**Matching a density within crystals of two elements**

The goal is to find, among 12 crystals of two elements, one with a density of 5.3 g/cm³ ± 0.5 g/cm³. Each candidate is calculated with PET-OMAD-S in UPET. The table below lists the known mean atomic mass for every candidate.

```
candidate           mean atomic mass (u)
CuIr (P4/nmm)                        128
MgO (P4_2/mnm)                        20
SiSn (P-6m2)                          73
YB6 (Pm-3m)                           22
RuW (P4/nmm)                         142
AlAg8 (I4/mmm)                        99
Nb3Ge (Pm-3n)                         88
HgPd3 (Cu3Au type)                   130
Cu3Au (Cu3Au type)                    97
KF (rock salt)                        29
Cu2Se (Pn-3m)                         69
Al3Cu (Cu3Au type)                    36
```

The choice of candidate follows a trend seen in earlier results for crystals of two elements: a higher mean atomic mass mostly comes with a higher density.

1. First, Cu3Au is calculated, giving a density of 12.6 g/cm³.
2. The result is above the target. We move to a lower mean atomic mass and try Al3Cu (36 u), which gives 4.1 g/cm³.
3. Too low. The next candidate, Cu2Se, has a higher mean atomic mass of 69 u and gives 5.0 g/cm³.

It is the crystal that was looked for, found after three runs.